## Search over pressure for a target mean nearest-neighbour distance of Li2TaSbO6 (P4/m)

The aim was to find the pressure at which the mean nearest-neighbour distance of Li2TaSbO6 (P4/m) reached 2.02 Å, within 0.01 Å. Each run was a PET-OMAD-S calculation in UPET. Only 0, 3, 6 and 12 GPa were available as settings for the runs.

A first run was made at 0 GPa, giving 2.05 Å. The last value was too high. The next setting, 3 GPa, was taken from the side indicated by the fact that pressure usually brings the atoms closer together, and the run gave 2.04 Å. This moved toward the target without reaching it, so the search continued in the same direction to 6 GPa, which gave 2.02 Å. This met the target within the tolerance. In all, three runs were made.